It is asked which of 13 crystals that contain antimony has a transverse speed of sound of 2.624 km/s, within 0.050 km/s. The transverse speed of sound is calculated with PET-MAD-S 1.6 in UPET 0.3.1 for one candidate at a time.

Values of the mean nearest-neighbour distance are available from earlier calculations for all candidates and are summarised in the following table.

\begin{tabular}{lrr}
\hline
candidate & structure & mean nearest-neighbour distance (Å) \\
\hline
InB5Sb4As2 & P3m1 & 2.2179 \\
ScIrSb & P-62m & 2.7430 \\
Al5GaSb4As2 & Pm & 2.5404 \\
InBSb2 & P3m1 & 2.4279 \\
GaIn2SbAs2 & P3m1 & 2.5853 \\
Al6SbAs3P2 & P3m1 & 2.4412 \\
Al3SbPN & P3m1 & 2.1820 \\
AgPdSnSb & P3m1 & 2.7462 \\
In5Sb3P2 & Imm2 & 2.6448 \\
AlGa2InSb4 & P3m1 & 2.6836 \\
Ga3SbAsP & P3m1 & 2.4414 \\
GaSb & Cmcm & 2.7594 \\
Al8GaInSb10 & Cm & 2.6776 \\
\hline
\end{tabular}

For crystals that contain antimony, a larger mean nearest-neighbour distance has mostly been found to go with a lower transverse speed of sound in earlier results, and the choice of the next candidate is guided accordingly.

As the first candidate, Ga3SbAsP is taken. Its transverse speed of sound comes out as 2.755 km/s. A crystal with a larger mean nearest-neighbour distance is needed because the last value is too high. The choice falls on Al5GaSb4As2 (mean nearest-neighbour distance 2.5404 Å), which gives 2.720 km/s. To lower the result, a crystal with a larger mean nearest-neighbour distance is required, and GaIn2SbAs2, with 2.5853 Å, is selected. It gives 2.137 km/s. The search closes without a crystal being identified. From the values computed so far and from the guiding rule, a mean nearest-neighbour distance between 2.5404 Å and 2.5853 Å is indicated for the sought crystal. No candidate that remains untried lies within this range. The nearest value, 2.720 km/s, was found for Al5GaSb4As2.